Co5Cu3 (R-3m) and the biaxial strain in the (0001) plane needed for a target volume per atom

To find where the volume per atom of Co5Cu3 (R-3m) comes to 10.86 Å³, within 0.02 Å³, we vary the biaxial strain in the (0001) plane and calculate each setting with PBEsol in VASP 6.6.1. We can compute the crystal only at 0, +0.75, +1.5 and +2.25 %.

A first calculation at 0 % yields 10.74 Å³. The value so far is too low. Since stretching a crystal usually gives it more volume, the next run moves to +1.5 %, which gives 10.97 Å³.

Drawing a straight line through the two latest points puts the target near +0.78 %. At +0.75 %, the nearest setting we can use, the value is 10.85 Å³. That meets the target of 10.86 Å³ within the tolerance, so no further runs are needed.

The table that follows brings the runs together in the order in which we performed them.

```
strain (%)  volume per atom (Å³)
0                          10.74
1.5                        10.97
0.75                       10.85
```